**Finding the thickness of a film with (001) faces at which Ag2SeO4 (Fddd) reaches a target band gap**

The aim is to find the thickness of a film with (001) faces at which Ag2SeO4 (Fddd) has a band gap of 0.961 eV, within 0.030 eV. Each run is a PBEsol calculation in VASP. The available settings are 6.3, 9.4, 12.5 and 15.7 Å, and runs at any other setting are not possible.

The first run, at 15.7 Å, gives 0.429 eV. Too low at the extreme setting, so the next run moves inward. At 9.4 Å the result is 0.589 eV. Still short of the target in the same direction, so the next run is at 6.3 Å. It gives 0.980 eV. This is within the tolerance, and the search ends after three runs.

The table lists every run above in the order of execution.

```
thickness (Å)  band gap (eV)
15.7                   0.429
9.4                    0.589
6.3                    0.980
```